Using VASP 6.6.1 with PBEsol, candidates among 12 crystals of space group Amm2 are calculated one by one until one has a band gap of 0.8 eV, within 0.1 eV.

The table below gives the mean nearest-neighbour distance of the candidates as found in earlier calculations.

```json
[
  {"candidate": "Ba3Ti2SnO9", "mean nearest-neighbour distance (Å)": 2.100},
  {"candidate": "Al2GaInN4", "mean nearest-neighbour distance (Å)": 1.930},
  {"candidate": "Co5PtSi3", "mean nearest-neighbour distance (Å)": 2.248},
  {"candidate": "AlFe3Ni3Sb", "mean nearest-neighbour distance (Å)": 2.468},
  {"candidate": "Ba3ZrTi2O9", "mean nearest-neighbour distance (Å)": 2.096},
  {"candidate": "AlIn3P4", "mean nearest-neighbour distance (Å)": 2.455},
  {"candidate": "ZnCdHg2S4", "mean nearest-neighbour distance (Å)": 2.430},
  {"candidate": "Li8SiSnO8", "mean nearest-neighbour distance (Å)": 1.847},
  {"candidate": "GeSnO3", "mean nearest-neighbour distance (Å)": 1.967},
  {"candidate": "NiCu4AgSn2", "mean nearest-neighbour distance (Å)": 2.631},
  {"candidate": "Zn4AlGaAg2Se8", "mean nearest-neighbour distance (Å)": 2.441},
  {"candidate": "Li8SiGeO8", "mean nearest-neighbour distance (Å)": 1.808}
]
```

Among crystals of space group Amm2, a larger mean nearest-neighbour distance mostly goes with a smaller band gap, according to earlier results. The choice follows this.

The first calculation, for Ba3ZrTi2O9, gives 2.6 eV. To bring the value down, Zn4AlGaAg2Se8 is chosen (mean nearest-neighbour distance 2.441 Å, larger). Result: 0.8 eV. Match found. The search ends with this crystal.